Sought here is a crystal among 9 crystals that contain tellurium with a density of states near the Fermi level of 0.20 states/eV per atom, within 0.02 states/eV per atom. Values come from optB88-vdW in Quantum ESPRESSO 7.5, one candidate at a time. Prior to these calculations, PBE+D3(BJ) was used to relax the structures.

Each candidate's mean atomic mass is known in advance and listed below.

| candidate | structure | mean atomic mass (u) |
|---|---|---|
| TiTe2 | CdI2 type | 101.02 |
| SnTeS | P6_3mc | 92.79 |
| ZrTe2 | CdI2 type | 115.47 |
| HfTe2 | CdI2 type | 144.56 |
| RhTe2 | CdI2 type | 119.37 |
| PdTe2 | CdI2 type | 120.54 |
| ReTeS | P6_3mc | 115.29 |
| Mo4Te3 | R-3m | 109.51 |
| HfTeSe | P3m1 | 128.35 |

For crystals that contain tellurium, a higher mean atomic mass has mostly gone with a lower density of states near the Fermi level in earlier results. The choice is guided by that.

Starting with ZrTe2 gives 0.33 states/eV per atom. That is too high, so a crystal with a higher mean atomic mass is next: HfTeSe, whose mean atomic mass is 128.35 u. It gives 0.21 states/eV per atom. With a result matching 0.20 states/eV per atom, this crystal is the one looked for. It took two runs.